# Finding the biaxial strain in the (10-10) plane that gives Si3Ge3N8 (R3) a set density

Task: find the biaxial strain in the (10-10) plane at which the density of Si3Ge3N8 (R3) reaches 4.601 g/cm³ within 0.009 g/cm³, using PET-OMat-S calculations in UPET. Only the settings -1, 0, +1 and +2 % are available for runs.

First, at +1 %, the result is 4.540 g/cm³. Value too low. Since stretching a crystal usually lowers its density, next: 0 %, giving 4.601 g/cm³. This is within the tolerance of the target, so the search ends.